## Searching films that contain magnesium for a given band gap

Here the aim is to find, among 11 films that contain magnesium, one with a band gap of 4.02 eV, within 0.10 eV. The calculations use PBE in Quantum ESPRESSO and cover one candidate at a time. The following table collects known values. It lists the mean nearest-neighbour distance of each candidate, as found in earlier calculations.

\begin{tabular}{lrrr}
\hline
candidate & crystal structure & film & mean nearest-neighbour distance (Å) \\
\hline
MgCd(110) & Pmma & 6.9 Å & 3.0290 \\
BaMgAg2O4(001) & – & 9 Å, Mg at the surface & 2.0804 \\
MgTe(10-10) & wurtzite & 16.0 Å & 2.7757 \\
MgZnO2(100) & Pmn2\_1 & 8.3 Å & 1.9419 \\
Mg3Au(0001) & P6\_3/mmc & 8.6 Å & 2.7853 \\
Mg2ZnCdO4(11-20) & P3m1 & 5.0 Å & 1.9580 \\
CaMg2Bi2(11-20) & P-3m1 & 4.8 Å & 2.9684 \\
MgHf2IN3(110) & P4/mmm & 6.7 Å & 2.3072 \\
MgSiO3(0001) & R-3 & 13.7 Å & 1.8235 \\
MgHf2O5(010) & Cmcm & 10.3 Å & 1.9913 \\
Mg2Cd3O5(110) & – & 8 Å, Mg at the surface & 2.1738 \\
\hline
\end{tabular}

For films that contain magnesium, a larger mean nearest-neighbour distance mostly goes with a smaller band gap. The search uses this as a guide.

The first candidate is MgCd(110). Its band gap comes out as 0.00 eV. This is too low. So the next candidate should have a smaller mean nearest-neighbour distance. It is MgSiO3(0001), with a mean nearest-neighbour distance of 1.8235 Å. It gives 3.99 eV. That matches the target. No further crystal needs to be checked.